**Finding the biaxial strain in the (0001) plane that gives BiOF (R-3m) a chosen minimum optical phonon frequency**

Let me now determine at which biaxial strain in the (0001) plane the minimum optical phonon frequency of BiOF (R-3m) equals 69.58 cm⁻¹ to within 0.40 cm⁻¹. I calculate it with PBEsol, running VASP. Keep in mind that the only settings I am able to compute are -3.6, -2.4, -1.2 and 0 %.

To start, I take 0 % and get 63.21 cm⁻¹. My first run used a setting at one end of the range, and the value came out too low. That leaves settings on one side only, so I try −2.4 % next, which gives 69.33 cm⁻¹. That meets the target 69.58 cm⁻¹ within the tolerance, and I stop.